Among 12 crystals of space group Cm, we look for one with a bulk modulus within 6 GPa of 290 GPa. Calculations with PET-MAD-S 1.6 in UPET are run for one candidate at a time.

We begin from earlier calculations, which give the following mean nearest-neighbour distance for the candidates.

```
candidate     mean nearest-neighbour distance (Å)
AlGa2SbAs2                                   2.49
Si3Ge4SnPbC                                  2.29
MgCd3Se2S2                                   2.53
Al2GaAuSb4                                   2.66
Ga2B3N5                                      1.64
Al5Sb2P3                                     2.44
ScGa2N3                                      1.96
Al3In2Sb2As3                                 2.55
Ga6SbN5                                      1.97
Si5PbC6                                      1.91
Mg2ZnSeS2                                    2.40
In4Sb3P                                      2.69
```

Among crystals of space group Cm, a larger mean nearest-neighbour distance mostly goes with a lower bulk modulus, according to earlier results. We use this to choose the next candidate.

For the first candidate, Si5PbC6, the calculation gives 194 GPa. Since the value is too low, we choose Ga2B3N5, whose mean nearest-neighbour distance is smaller, at 1.64 Å. Its result is 289 GPa. No further crystals need to be checked, since this one is within the tolerance of the target.